Here the goal is a density of 8.966 g/cm³ for Zr2Pb3O7 (I4/mmm), to within 0.030 g/cm³, by adjusting the pressure. I did the calculations with r2SCAN in the unnamed code. Keep in mind that I can only compute at 0, 3, 6 and 12 GPa.

First I tried 0 GPa. That gives 8.369 g/cm³. So far the value is too low. We know that pressure raises the density, so the next setting I tried was 3 GPa. It gave 8.534 g/cm³. The straight line through the last two results hits the target around 10.9 GPa. The closest setting is 12 GPa, and that gives 8.977 g/cm³. That falls inside the tolerance, and the search took three runs in total.

For reference, this is the full list of runs, in the order they were done.

```
pressure (GPa)  density (g/cm³)
0                         8.369
3                         8.534
12                        8.977
```